The task is to find, among 9 crystals that contain germanium, a crystal whose minimum direct gap is 0.571 eV within 0.100 eV. Each candidate is calculated in turn with SCAN, using VASP. The crystal structures had been relaxed with PBEsol before these calculations. The following table gives the known mean atomic mass for every candidate.

| candidate | structure | mean atomic mass (u) |
|---|---|---|
| Sr2Ge | Pnma | 82.62 |
| GeO2 | P4_2/mnm | 34.88 |
| SiGe | P-6m2 | 50.36 |
| CaGeO3 | R-3c | 32.14 |
| RuGe | P2_13 | 86.85 |
| Y2Ge2Te5 | P-3m1 | 106.79 |
| Si4GeSn | Imm2 | 50.61 |
| HfGeO4 | Pmmn | 52.52 |
| SiGeN2O | Cc | 28.95 |

For crystals that contain germanium, earlier results link mean atomic mass and minimum direct gap: where the mean atomic mass is higher, the minimum direct gap is mostly smaller. This trend guides the choice.

We start with GeO2 and obtain 2.191 eV. This is too high, so the next candidate has a higher mean atomic mass: HfGeO4, at 52.52 u. It gives 1.617 eV. A straight line through the last two results puts the target at a mean atomic mass of about 84.67 u. Of the remaining candidates, Sr2Ge comes nearest, at 82.62 u, and gives 0.579 eV. This crystal is the one sought, and the search ends.